Using UPET with PET-MAD-S 1.6, a series of runs for Ta2Nb2Al10CuAg (I4/mmm) was made to locate the biaxial strain in the (001) plane that gives a mean nearest-neighbour distance of 2.76 Å to within 0.01 Å. Runs are restricted to 0, +1, +2 and +3 %.

A value of 2.71 Å is obtained in the first run, at 0 %. Because stretching a crystal usually moves its atoms apart, a result that is too low points to +1 % as the next setting. That run gives 2.73 Å. Still short of the target, the search continues further on at +2 %, where the result is 2.76 Å. This lies within the tolerance, so the search ends here.